**Searching among crystals of space group P-4m2 that contain phosphorus for a target lattice parameter a**

The search covers 10 crystals of space group P-4m2 that contain phosphorus, looking for a lattice parameter a of 4.3127 Å within 0.0300 Å. I calculated the lattice parameter a for one candidate at a time, with GFN1-xTB in tblite 0.8.0.

The table below gives the mean atomic mass of each candidate, which was known in advance.

```
candidate  mean atomic mass (u)
Al2AsP                     40.0
B2AsP                      31.9
Ga4AsP3                    55.8
Ga2AsP                     61.3
In4SbAsP2                  89.7
In2AsP                     83.9
Al3InP4                    40.0
Al3AsP2                    36.3
InB3P4                     33.9
AlGaAsP                    50.7
```

Earlier results for crystals of space group P-4m2 that contain phosphorus show that those with a higher mean atomic mass mostly have a larger lattice parameter a. That gives a sensible way to choose which candidate to try.

I started with Al3InP4, which gives 4.0200 Å. The value is too low. Going to a higher mean atomic mass leads to Ga4AsP3 at 55.8 u, which gives 4.0166 Å. This time the rule of thumb failed: Ga4AsP3 ended up further from the target. Clearly there is more to it than the mean atomic mass, but the search continues. Since the value falls short, the next candidate is In2AsP, whose mean atomic mass of 83.9 u is higher. The result is 4.2568 Å. Since the value falls short, the next candidate is In4SbAsP2, whose mean atomic mass of 89.7 u is higher. The result is 4.3297 Å. With 4.3297 Å, In4SbAsP2 is close enough to 4.3127 Å. That makes four runs altogether.